The question is which of 11 crystals of four elements has a longitudinal speed of sound of 1.99 km/s. A tolerance of 0.10 km/s is allowed. Each candidate is calculated one at a time with MACE-MPA-0 in MACE. Below, each candidate appears with its known mean atomic mass.

```
candidate            mean atomic mass (u)
Co6Ni2SiGe3 (Pm)                    59.75
CuSiAsS (R3m)                       49.65
Ba2ZnHgO4 (P4/mmm)                  75.58
NiRu2SiGe2 (P3m1)                   72.36
FeNiPdPt (P4/mmm)                  104.01
GaTlTeSe (C2)                      120.17
BaCdSO (Cmcm)                       74.45
VMoGe3As (Cm)                       73.28
Zr3CoPd2Ge3 (Amm2)                  84.81
Ba4TiSn3O12 (Im-3m)                 57.27
Zr2TiSiO8 (I-4m2)                   32.20
```

We limit the rule to crystals of four elements. For these, earlier results show that a higher mean atomic mass mostly means a lower longitudinal speed of sound. The next candidate is chosen accordingly.

We start with NiRu2SiGe2. The result is 4.86 km/s.

The value is too high. We choose FeNiPdPt, whose mean atomic mass is higher, at 104.01 u. It returns 5.03 km/s.

FeNiPdPt did not behave as expected. Its value moved away from the target. The mean atomic mass alone does not decide the result. We continue. Since the value is too high, the next candidate is GaTlTeSe, whose mean atomic mass is higher (120.17 u). Result: 1.99 km/s.

This crystal fits. The search is complete after three runs.